The question is which of 13 crystals that contain rubidium reaches an elastic constant C12 of 17.23 GPa, within 0.90 GPa. Each candidate is calculated in turn, with PET-OMat-S in UPET.

Earlier calculations give the mean nearest-neighbour distance of each candidate. The table lists them.

\begin{tabular}{lrr}
\hline
candidate & structure & mean nearest-neighbour distance (Å) \\
\hline
Rb3BrCl2 & P-3m1 & 3.478 \\
RbSr3AsSe2 & P4/mmm & 3.102 \\
Rb2S & antifluorite & 3.393 \\
RbK3Na4Se4 & P-43m & 3.194 \\
RbNbN2 & R-3m & 2.345 \\
RbKCd2F6 & Fm-3m & 2.429 \\
Rb2SiF6 & Fm-3m & 2.022 \\
Rb4CuPBr3 & P-6m2 & 3.136 \\
RbBiTe2 & P6\_3/mmc & 3.320 \\
CsRbSnI6 & F-43m & 3.204 \\
RbBiTe2 & R-3m & 3.320 \\
RbTaBr3 & P6\_3/mmc & 2.904 \\
RbCdBr3 & cubic perovskite & 3.023 \\
\hline
\end{tabular}

Earlier results for crystals that contain rubidium show a trend. Those with a larger mean nearest-neighbour distance mostly have a lower elastic constant C12. This guides the choice of candidates.

Start with Rb3BrCl2. The run gives 9.25 GPa.

Too low. So the next candidate has a smaller mean nearest-neighbour distance. This is RbBiTe2 (P6_3/mmc), at 3.320 Å. Result: 16.12 GPa.

The result is too low. Next is a crystal with a smaller mean nearest-neighbour distance: CsRbSnI6, with 3.204 Å. It gives 7.97 GPa.

This step went away from the target, although the rule of thumb said otherwise. So the mean nearest-neighbour distance does not explain everything. CsRbSnI6 is set aside, and the search continues. As the result falls short of the target, we turned to RbCdBr3, whose mean nearest-neighbour distance is smaller (3.023 Å). The calculated value is 15.31 GPa.

A linear estimate places the target near a mean nearest-neighbour distance of 2.976 Å. The next candidate is RbTaBr3 (2.904 Å), the closest of those remaining, with a result of 16.87 GPa.

The result is within the tolerance. This crystal is the answer. The search took five runs.